The aim is to find the biaxial strain in its plane that brings the electron affinity of CdBr2 (single layer) to 3.60 eV, with a tolerance of 0.01 eV. Runs were done with r2SCAN in the unnamed plane-wave code. Apart from -0.75, 0, +0.75 and +1.5 %, no settings are accessible to the runs.

At 0 %, a value of 3.66 eV is obtained.

Too high a value is obtained. To find the direction, a further run was made at +1.5 %, with a result of 3.79 eV.

A straight line through the last two runs reaches the target at about -0.69 %. The nearest available setting is -0.75 %, which gives 3.60 eV.

The result is close enough to the target of 3.60 eV, and three runs were needed in total.